This search looks for the biaxial strain in the (0001) plane that brings the maximum zone-centre phonon frequency without LO shift of Ge3N4 (P6_3/m) to 839 cm⁻¹ within 4 cm⁻¹. All runs use PBE in the unnamed code. Only the settings 0, +1, +2 and +3 % were available for the runs.

The search begins at 0 %, with a result of 867 cm⁻¹. Starting at the edge of the range produced a result that was too high. The search therefore continues on the one remaining side with +1 %, for which the calculation gives 850 cm⁻¹. Linear estimation from the last two runs gives about +1.6 %. At +2 %, the closest setting available, the result is 831 cm⁻¹. None of the settings meets the tolerance. The results for +1 % and +2 %, which are neighbours, lie on either side of 839 cm⁻¹. Closest is +2 % with 831 cm⁻¹, and linear interpolation between the two places the target near +1.6 %.